The question is which strain along [110] under uniaxial stress gives W (bcc) a volume per atom of 15.98 Å³, with a tolerance of 0.01 Å³. MACE-MPA-0 calculations in MACE settle it. Runs are restricted to -1.5, -1, -0.5 and 0 %, and the search is confined to these settings.

Starting at 0 %, the result is 16.00 Å³. It is known that stretching a crystal usually gives it more volume. Because the current value is too high, the next run used -1 % and obtained 15.94 Å³.

The last two runs, joined by a straight line, point to about -0.33 %. At -0.5 %, the nearest available setting, the result is 15.97 Å³. This is within the tolerance. The search is complete after three runs.